Here the task is to find the pressure that brings the lattice parameter c of ZrTiPb2O6 (P4/mmm) to 7.9222 Å, with a tolerance of 0.0050 Å. The runs are done with PBEsol in GPAW. For this question I work with the settings 0, 2.5, 5 and 7.5 GPa only, because those are the ones at which a run can be done.

To start, I take 2.5 GPa and get 7.9843 Å. So far the result is too high, and I know that pressure usually shortens the lattice parameters. That points me to 5 GPa. It gives 7.9508 Å. A straight line through the last two runs reaches the target at about 7.1 GPa. The nearest setting available is 7.5 GPa, which gives 7.9191 Å. The result lies within the tolerance of the target, so I am done after three runs.